### Finding the biaxial strain in the (0001) plane at which BN (P6_3/mmc) attains a chosen effective electron mass

Using non-SCC DFTB+LJ in DFTB+, I searched for the biaxial strain in the (0001) plane at which the calculated effective electron mass of BN (P6_3/mmc) equals 0.53 mₑ to within 0.01 mₑ. I took the crystal structures from earlier relaxations performed with rev-vdW-DF2. Calculations can be carried out only at the following settings: -2, -1, 0, +1 and +2 %.

I began at +2 % and obtained 0.62 mₑ. Starting from an extreme setting gave a value that was too high. With every remaining setting on one side, +1 % was tried next, and the result was 0.60 mₑ. The last two runs, joined by a straight line, point to about -2.5 %. At -2 %, the closest available setting, I obtained 0.53 mₑ. This lies within the tolerance around the target of 0.53 mₑ, so I ended the search after three runs.